We search for the share of Al replaced by In that sets the Young's modulus of Al6SbAs3P2 (Cm) to 91.6 GPa within 1.0 GPa. Each run uses PBE in the unnamed code. Calculations are available only at 16.7, 66.7, 83.3 and 100 %.

The first run, at 83.3 %, gives 68.7 GPa. This is below the target. We probe a second setting, 66.7 %, to find the trend. The result is 74.4 GPa.

The last two runs define a straight line. This line meets the target at about 17 %. We use 16.7 %, the nearest available setting, and obtain 91.2 GPa. The search is complete after three runs, as this result lies within the tolerance.